We want the pressure that brings the mean nearest-neighbour distance of Cd5SeS4 (R3m) to 2.523 Å, give or take 0.004 Å. Calculations with PBE, run in Quantum ESPRESSO 7.5, are used to find it. Only 0, 2, 4 and 6 GPa are on offer as run settings.

A first calculation at 2 GPa comes out at 2.550 Å. Current result too high. Physically, pressure usually brings the atoms closer together. That points towards 6 GPa, which returns 2.502 Å. By a linear estimate the target sits at about 4.2 GPa, so the next run is at the nearest available setting, 4 GPa. Result: 2.524 Å. That is near enough to 2.523 Å. Search finished after three runs.